Our task is to find the biaxial strain in the (11-20) plane at which SiO2 (P6_222) has an in-plane stress of 4.3 GPa, within 0.4 GPa. We shall do this by running r2SCAN+D4 calculations in VASP 6.6.1. Only the following settings are available for the runs: -2, -1, +1 and +2 %.

Our first calculation is at −2 %. The result is −4.3 GPa. At the moment the value is too low. It helps to recall that more stretching needs more tensile stress. Following this, we choose +1 %, and the result is 2.2 GPa. A linear estimate from the last two runs points to about +2.0 %. The nearest setting we can use is +2 %, and it gives 4.4 GPa. This is near enough to 4.3 GPa, so we stop after three runs.